Here we search for one setting. What pressure brings the volume per atom of YScAlN3 (I4mm) to 11.286 Å³? We accept any result within 0.030 Å³. The runs use VASP 6.6.1 with PBEsol. The available settings are 0, 3, 6, 9 and 12 GPa. No values in between can be computed here.

Our starting point is 0 GPa. There the value is 11.662 Å³. Physics tells us that pressure lowers the volume per atom. The value is too high, so we step to 3 GPa. The result is 11.475 Å³. Draw a straight line through the last two runs. It reaches the target at about 6.0 GPa. The nearest available setting is 6 GPa. It gives 11.305 Å³. That is within the tolerance, so the search ends.